At which biaxial strain in the (0001) plane does the mean nearest-neighbour distance of PbSbAsO6 (P312) reach 1.9813 Å, within 0.0010 Å? Calculations with WC in SIESTA answer this. Each candidate setting must come from this list: -1, 0, +1 and +2 %.

Starting at +1 %, we get 1.9890 Å. The current value is too high. It is known that stretching a crystal usually moves its atoms apart, so the search shifts to -1 % and finds 1.9734 Å. A straight line through the last two runs reaches the target at about 0.0 %. The nearest available setting is 0 %, and it gives 1.9809 Å. That meets the target of 1.9813 Å within the tolerance, so no further runs are needed.